### Finding the strain along [001] under uniaxial stress that gives SiO2 (I4_1/amd) a chosen mean nearest-neighbour distance

The task here is to find the strain along [001] under uniaxial stress that brings the mean nearest-neighbour distance of SiO2 (I4_1/amd) to 1.7714 Å, with a tolerance of 0.0020 Å. The answer comes from calculations with PBEsol using Quantum ESPRESSO 7.5. Calculations are available only at the following settings: -2, -1, 0, +1 and +2 %.

The first run, at 0 %, gives 1.7631 Å. The value so far is too low. Since stretching a crystal usually moves its atoms apart, the next setting should lie on the side this indicates, so we try +1 %. It gives 1.7723 Å. That is close enough to 1.7714 Å, and the search stops after two runs.